# Finding the strain along [001] under uniaxial stress that gives TiNbSi4 (F222) a target mean nearest-neighbour distance

The mean nearest-neighbour distance of TiNbSi4 (F222) should come to 2.5575 Å, within 0.0020 Å. Runs with PBEsol in VASP 6.6.1 search for the strain along [001] under uniaxial stress that gives it. The only available settings are -1.5, -0.75, 0, +0.75 and +1.5 %.

At 0 %, the first run gives 2.5329 Å.

Because stretching a crystal usually moves its atoms apart, a value that is too low points to +0.75 % as the next setting. It gives 2.5453 Å.

A straight line through the last two runs reaches the target at about +1.49 %. The nearest available setting, +1.5 %, gives 2.5577 Å.

With this result inside the tolerance, the search is complete.